Calculations with PBEsol in Quantum ESPRESSO are used to find the pressure at which LiCoO2 (R-3m) has a density of 5.29 g/cm³. A deviation of up to 0.02 g/cm³ is accepted. Runs can only be done at 0, 5, 10 and 15 GPa.

Starting at 0 GPa, the calculation gives 5.14 g/cm³.

The current result is too low, and pressure raises the density. The search therefore continues with 10 GPa, which gives 5.45 g/cm³.

By a linear estimate from the last two runs, the target lies at about 4.8 GPa. The next run uses the nearest setting, 5 GPa, and gives 5.30 g/cm³.

That lies within the tolerance around the target of 5.29 g/cm³. The search stops here.